### Picking one of the crystals of two elements by its effective hole mass

Among 12 crystals of two elements, one with an effective hole mass of 0.18 mₑ is wanted. Results within 0.02 mₑ count as a match. The effective hole mass comes from PBE+D3(BJ) calculations in ABINIT, done for one candidate after another. Earlier calculations provide the band gap of all candidates. These values are listed below.

| candidate | band gap (eV) |
|---|---|
| MgO (rock salt) | 4.81 |
| GeC (P6_3/mmc) | 1.00 |
| BeS (wurtzite) | 3.57 |
| MgI2 (CdI2 type) | 3.49 |
| SrSe (rock salt) | 2.17 |
| SiC (P6_3/mmc) | 1.01 |
| TeSe5 (C2) | 0.34 |
| SiC7 (P-43m) | 2.70 |
| BeO (wurtzite) | 7.72 |
| GeC7 (P-43m) | 2.45 |
| BP (wurtzite) | 0.95 |
| BeSe (wurtzite) | 3.17 |

The choice of candidate follows earlier results. For crystals of two elements, the band gap and the effective hole mass mostly rise together.

The first candidate is BP. Its effective hole mass comes out as 0.37 mₑ. This result is too high. So the next candidate should have a smaller band gap. I chose TeSe5, with a band gap of 0.34 eV. It gives 0.19 mₑ. The result lies within the tolerance. This crystal is the answer, found after two runs.